Target: a work function of 4.347 eV, within 0.040 eV. Candidates: 11 films that contain ruthenium. Each is calculated in turn with PBEsol in VASP.

Earlier calculations give the mean nearest-neighbour distance of each candidate:

```
candidate      crystal structure                     film  mean nearest-neighbour distance (Å)
Al2NiRu(110)              P4/mmm                   10.5 Å                                2.489
AlGaRu2(110)              P4/mmm                    4.2 Å                                2.573
FeCoRu(001)                    –  12 Å, Ru at the surface                                2.409
TiRuO4(010)                 Cmmm                   13.2 Å                                1.907
CoRu(001)                      –   8 Å, Ru at the surface                                2.404
In3Ru(001)              P4_2/mnm                    7.2 Å                                2.661
Al4CuRu(100)                I422                    8.9 Å                                2.502
RuP(100)                    Pnma                    8.2 Å                                2.312
NbAlCoRu(110)               P4mm                    6.5 Å                                2.514
RuRe(11-20)                 R-3m                    9.5 Å                                2.562
RuP2(100)                   Pnnm                    5.1 Å                                2.231
```

In earlier results for films that contain ruthenium, mean nearest-neighbour distance and work function mostly move in opposite directions. A candidate with a larger mean nearest-neighbour distance is therefore expected to have a smaller work function.

For RuP2(100), the first candidate, the work function comes out as 4.917 eV. That is too high, so the next candidate has a larger mean nearest-neighbour distance: Al4CuRu(100), at 2.502 Å. It gives 4.340 eV. The result lies within the tolerance, so this is the crystal being sought.